Here the task is to find, among 13 crystals that contain lutetium, a crystal whose band gap is 3.5 eV, with a tolerance of 0.2 eV. Each candidate is calculated separately with SCAN, running VASP. Here is the formation energy of each candidate, as found in earlier calculations.

```
candidate	structure	formation energy (eV/atom)
LuScO3	R-3c	-3.6435
LuNbO4	P2_1	-3.4172
Lu3AlC	Pm-3m	-0.5551
LaLuMgO4	I4mm	-3.4402
LaLuTa2O8	P2	-3.5436
LuTa2AlO8	P2	-3.3457
LuYAl2O6	R32	-3.7188
LaLuO3	R-3c	-3.8254
LuIr3B2	P6/mmm	-0.7929
LuYTa2O8	P2	-3.5844
LaLuO3	P3m1	-3.8412
RbLuAsI	R3m	-1.3557
Lu3InC	Pm-3m	-0.7235
```

Within crystals that contain lutetium, earlier results point to a trend: the formation energy and the band gap mostly move in opposite directions. I choose the next candidate with this in mind.

1. The first candidate is LuNbO4. It gives 3.1 eV.
2. The result is too low. The next candidate should have a lower formation energy, so I take LuYAl2O6, with -3.7188 eV/atom, and obtain 6.0 eV.
3. A linear estimate from the last two runs gives a formation energy of about -3.4588 eV/atom. The closest candidate still available is LaLuMgO4, at -3.4402 eV/atom, and it comes out at 3.4 eV.

That is within the tolerance, so this is the crystal I was looking for.